### Target maximum atomic spin moment within films with (001) faces

Target: a maximum atomic spin moment of 2.25 μB, within 0.09 μB, among 12 films with (001) faces. Candidates are run one by one with PBEsol in VASP 6.6.1. Known density of states near the Fermi level of the candidates, from earlier calculations, is listed below.

| candidate | crystal structure | film | DOS within 0.2 eV of the Fermi level (states/eV per atom) |
|---|---|---|---|
| Fe4B3(001) | C2/c | 7.4 Å | 0.702 |
| CrAl2FeGe2(001) | P-4m2 | 5.7 Å | 0.658 |
| TiCoCu(001) | – | 9 Å, Co at the surface | 0.979 |
| MgMn2AlGe2(001) | – | 12 Å, Mg at the surface | 0.400 |
| NaMoF6(001) | Fm-3m | 8.3 Å | 0.931 |
| MnCoSi(001) | Pnma | 6.8 Å | 0.875 |
| Ni2Pt(001) | – | 12 Å, Ni at the surface | 1.665 |
| MnFe2(001) | Fmmm | 11.9 Å | 1.259 |
| Ni(001) | – | 10 Å, Ni at the surface | 1.674 |
| CoNiRu(001) | P2_1/m | 12.3 Å | 1.658 |
| CrB(001) | Cmcm | 8.7 Å | 0.758 |
| Na2CdFeAs2(001) | P-4m2 | 14.4 Å | 0.729 |

Earlier results show a pattern for films with (001) faces. Those with a higher density of states near the Fermi level mostly have a smaller maximum atomic spin moment, which guides the next pick. First: CoNiRu(001), with a maximum atomic spin moment of 1.56 μB. Below the target. A lower density of states near the Fermi level is tried with MnFe2(001) (1.259 states/eV per atom), which gives 2.22 μB. That matches the target of 2.25 μB, so this is the crystal sought. The search ends after two runs.